**The band gap of crystals of space group Pmn2_1: a search for a target value**

Our goal is a band gap of 2.755 eV, within 0.100 eV, and the candidates are 10 crystals of space group Pmn2_1. Each is calculated separately with PBE using CP2K 2026.2. It should be kept in mind that the geometries come from a prior relaxation with PBEsol. Below, the candidates are listed together with their mean atomic mass, which is already known.

```
candidate,mean atomic mass (u)
ZrSiO4,31
Ag3PS4,60
TiZnCu2S4,46
ZrNiSi2,52
MgCdSn2O6,47
TiNiGe2,63
SiGeO4,27
TaTeO,108
MgHf2CdO6,59
VSbTe4,114
```

For crystals of space group Pmn2_1, earlier results suggest that the mean atomic mass and the band gap tend to move in opposite directions: a higher mean atomic mass mostly comes with a smaller band gap. This guides the choice of candidates.

For the first candidate, VSbTe4, the band gap is found to be 0.000 eV. The result falls short of the target. We therefore choose ZrNiSi2, with its lower mean atomic mass of 52 u, and the calculation gives 0.000 eV. Being below the target, the result points toward a lower mean atomic mass, so we calculate SiGeO4 (27 u) and find 2.761 eV. With that, the search is over, since this crystal matches the target within the tolerance after three runs.